Screening crystals of two elements by effective hole mass

Here the question is which of 9 crystals of two elements has an effective hole mass of 0.431 mₑ, within 0.030 mₑ. To answer it, I calculate the effective hole mass with GLLB-SC in GPAW 26.7.0, one crystal at a time. Before these calculations, I relaxed the crystal structures with r2SCAN.

For each candidate, the minimum direct gap is known from earlier calculations and is given here.

```
candidate,structure,minimum direct gap (eV)
SiS2,P6_222,3.6
Li3Sb,P6_3/mmc,2.7
PbSe,rock salt,1.0
LiBr,rock salt,8.4
BeSe,P4_2/mnm,5.1
Si9Ge,I-4,1.7
Mg2Ge,antifluorite,1.7
Ga2Se3,Cc,2.2
NaS,P6_3/mmc,2.8
```

Within crystals of two elements, the earlier data show that a larger minimum direct gap usually means a larger effective hole mass. This guides which crystal I look at next.

I begin the search with NaS and obtain an effective hole mass of 1.266 mₑ.

To bring the value down, I go to a crystal with a smaller minimum direct gap: PbSe (1.0 eV). It gives 0.154 mₑ.

The result lies below the target. Next I take Li3Sb, with a larger minimum direct gap of 2.7 eV, and obtain 0.488 mₑ.

Fitting a straight line through the two latest results, I estimate a minimum direct gap of about 2.4 eV. No remaining crystal is closer than Ga2Se3, with 2.2 eV, which gives 0.416 mₑ.

This candidate is the one I wanted, found after four runs.